Using rev-vdW-DF2 in CP2K, candidates from 16 crystals that contain gallium are calculated one after another to find an elastic constant C11 of 62.9 GPa, within 10.0 GPa. Listed below is the volume per atom of every candidate, as obtained in earlier calculations.

```
candidate,volume per atom (Å³)
Sc3GaSi (Pm-3m),24.1
GaInN2 (R-3m),11.4
AlGaSbAs (R3m),27.0
GaIr3 (Cu3Au type),14.4
GaRu (CsCl type),13.9
Sc3GaGe (Pm-3m),25.0
GaN (rock salt),9.8
LuGa3 (Cu3Au type),18.3
GaN (zinc blende),11.8
LiGaS2 (I-42d),20.2
GaAs (zinc blende),23.8
Sc3GaC (Pm-3m),17.7
GaSb (zinc blende),30.2
GaInN2 (P-4m2),13.9
YGaN2 (R-3m),12.2
ScGaN2 (R-3m),10.6
```

In earlier results for crystals that contain gallium, the elastic constant C11 is mostly lower where the volume per atom is larger. This is used to choose the next candidate.

1. For GaN (zinc blende), the first candidate, the elastic constant C11 comes out as 251.9 GPa.
2. This is too high, so a crystal with a larger volume per atom is next: Sc3GaSi, with 24.1 Å³. It gives 171.4 GPa.
3. The value lies above the target, so the search turns to a larger volume per atom and takes GaSb, at 30.2 Å³. This gives 69.5 GPa.

Its value matches the target of 62.9 GPa within the tolerance, so the search ends here.